# Density of MgTiBi2O6 (R-3) as a function of biaxial strain in the (0001) plane

Calculations with PBEsol in Quantum ESPRESSO 7.5 were used to determine the biaxial strain in the (0001) plane at which the density of MgTiBi2O6 (R-3) reaches 7.917 g/cm³, within 0.009 g/cm³. No settings other than 0, +0.5, +1 and +1.5 % were considered in the calculations.

At 0 %, the first run yields 7.976 g/cm³.

The next run used +1 %, which gave 7.857 g/cm³. This setting was chosen on the side indicated by physics, since stretching a crystal usually lowers its density and the preceding value was too high.

A linear estimate through the last two results gives about +0.50 %. The closest available setting, +0.5 %, is used next and yields 7.917 g/cm³.

The target 7.917 g/cm³ is thereby reached within the tolerance, and no further runs were made.